A crystal with an elastic constant C33 of 93 GPa within 10 GPa is sought among 11 crystals of three elements. The calculations, performed one candidate at a time, employ MACE-MPA-0 in MACE. The volume per atom of each candidate, known from earlier calculations, is listed below.

```
candidate  structure  volume per atom (Å³)
ScIn3O6        P-3m1                  13.7
TiMnN          I-4m2                  11.4
TaCr2W2       I4/mmm                  14.9
SrPBr           I4mm                  31.4
Li3LaMn2      P6/mmm                  18.9
NbAl2Ru3      P4/mmm                  14.5
Si8SnC           R3m                  19.8
La5YO9            R3                  16.1
In4NiAg         I422                  20.9
Mg4As2Se      P4/mmm                  23.2
CsPt2S3         R-3m                  27.6
```

For crystals of three elements, prior data suggest that the volume per atom and the elastic constant C33 move in opposite directions: a larger volume per atom mostly coincides with a lower elastic constant C33. This relation is used to guide the search.

The first candidate is La5YO9, with a calculated elastic constant C33 of 129 GPa. With the result too high, Li3LaMn2 is selected for its larger volume per atom (18.9 Å³). Its calculated value is 93 GPa. With this result, the desired crystal has been found after two runs in total.